Finding the share of Ga replaced by In at which Al5Ga3Sb4As4 (Cm) reaches a target formation energy

Target: a formation energy of -0.056 eV/atom for Al5Ga3Sb4As4 (Cm), within 0.004 eV/atom. Setting to vary: share of Ga replaced by In. Each value is calculated with SevenNet-l3i5+D3(BJ) in SevenNet. The setting is limited to a fixed set. It can take 0, 33.3, 66.7 and 100 %, and nothing in between.

The search begins at 100 %, where the value is -0.010 eV/atom. The first run used the setting at one end of the range, and its value came out too high. Only settings on one side remain, so 33.3 % is next. It gives -0.044 eV/atom. The last two runs define a straight line. It meets the target at roughly 10 %. At 0 %, the nearest setting, we get -0.065 eV/atom. The neighbours 0 % and 33.3 % enclose the target of -0.056 eV/atom. Still, neither result is within the tolerance. The best available setting is 0 %, with -0.065 eV/atom. A linear estimate places the target at roughly 14 %.